Finding the share of O replaced by S at which BaO (NiAs type) has a given lattice parameter c

We want the lattice parameter c of BaO (NiAs type) to be 7.30 Å, within 0.05 Å. The question is which share of O replaced by S gives this. Calculations with PBEsol in VASP 6.6.1 answer it. Only the following settings can be computed: 0, 25, 50, 87.5 and 100 %.

The first run is at 25 %. It gives 6.95 Å. Too low. With one point we cannot tell which way to move. So we try 87.5 %. The result is 7.52 Å.

By a linear estimate, the target is reached at about 63 %. We take 50 %, the nearest setting. The run gives 7.31 Å. This value is close enough to the target of 7.30 Å. The search stops here.